### Picking out one of the crystals that contain tungsten by its effective electron mass

Among 11 crystals that contain tungsten, we look for one with an effective electron mass of 2.23 mₑ, within 0.05 mₑ. We calculate candidates one by one with LDA in GPAW. PBEsol supplies the relaxed structures on which these calculations rest.

The next table collects the band gap for each candidate, as found in earlier calculations.

```
candidate	band gap (eV)
TiWO5 (Pmc2_1)	0.7
WO3 (P2_1/c)	1.1
WSe3 (P2_1/c)	0.3
WMoS6 (P2_1)	1.0
WSe3 (P4/ncc)	0.4
WMoPb2O8 (I-4)	2.6
HfWO5 (Pmc2_1)	0.6
BaCaWMoO8 (I-4)	3.6
WS3 (Cmce)	0.7
Ba2MgWO6 (Fm-3m)	2.8
ZrWMoO8 (Cm)	2.7
```

Earlier results on crystals that contain tungsten point to a trend: where the band gap is larger, the effective electron mass is mostly larger. This trend guides the choice.

We begin the search with WSe3 (P2_1/c) and obtain 0.31 mₑ. Since the value lies below the target, we move to a larger band gap and take BaCaWMoO8, at 3.6 eV. It yields 2.24 mₑ. With this crystal the search is complete after two runs, since it is the one we are looking for.